## Screening crystals that contain lanthanum for a target band gap

In this section, 10 crystals that contain lanthanum were searched for one with a band gap of 3.946 eV to within 0.200 eV. The runs were made one after another with PBE in VASP 6.6.1.

Earlier calculations had already given the formation energy for every candidate. These values are collected below.

| candidate | formation energy (eV/atom) |
|---|---|
| LaAuO2 (P6_3/mmc) | -2.24 |
| LaYTa2O8 (P2) | -3.26 |
| LaGdTeO2 (P3m1) | -2.89 |
| LaYCr2O6 (R3) | -2.78 |
| NaCaLaI6 (P312) | -1.60 |
| LaLuH6 (R-3m) | -0.52 |
| NaLaZr2O6 (I-42m) | -3.19 |
| La3LuO6 (P3m1) | -3.45 |
| LaGa2FePt (I-4m2) | -0.58 |
| LaLu2BiO6 (Pm) | -2.84 |

In choosing among the candidates, use was made of earlier results for crystals that contain lanthanum: those with a higher formation energy had mostly shown a smaller band gap.

1. Starting with LaGa2FePt, the calculation gave 0.000 eV.
2. The result fell short of the target, and a candidate with a lower formation energy was chosen, LaYTa2O8 at -3.26 eV/atom. This gave 3.946 eV.

This crystal matched the target, and the search was complete after two runs.